Among 9 crystals that contain chlorine, I searched for a longitudinal speed of sound of 2.048 km/s within 0.070 km/s, running PET-OMat-S in UPET for one candidate at a time. The table lists the candidates and their mean atomic mass, which is known in advance.

```
candidate     structure  mean atomic mass (u)
BaClF            P4/nmm                  63.9
CsPbI2Cl           Pmmm                 125.9
CsSnBrCl2        P4/mmm                  80.5
Cs2SnICl5          I4mm                  76.5
TlCl          rock salt                 119.9
Sr2PCl             R-3m                  60.4
Na5Br2Cl3          Immm                  38.1
Cs2SnPbI3Cl3       Pmmm                 107.9
K4NaAgCl6          Cmmm                  41.7
```

In crystals that contain chlorine, the mean atomic mass and longitudinal speed of sound have mostly moved in opposite directions in earlier results: a higher mean atomic mass, a lower longitudinal speed of sound. That is used to pick the next candidate.

1. First candidate: CsSnBrCl2, with a longitudinal speed of sound of 3.025 km/s.
2. Too high. Moving to a higher mean atomic mass, I ran TlCl (mean atomic mass 119.9 u) and got 2.233 km/s.
3. Above target, so the next candidate has a higher mean atomic mass: CsPbI2Cl at 125.9 u. It gives 2.083 km/s.

This crystal meets the target within the tolerance. Total: three runs.